For ZrO2 (P4_2/nmc), the minimum direct gap should reach 5.3 eV, within 0.1 eV. The task is to find the biaxial strain in the (001) plane at which this happens. Each run is a G0W0@LDA calculation in ABINIT. The structures used here come from an earlier relaxation with PBE. Runs are possible only at the following settings: 0, +1.2, +2.4 and +3.6 %.

I started at 0 %. This gives 5.8 eV. A value above the target at the end of the range leaves only one direction open. The run with +2.4 % comes next and gives 5.3 eV. This value is close enough to 5.3 eV. No further runs are needed.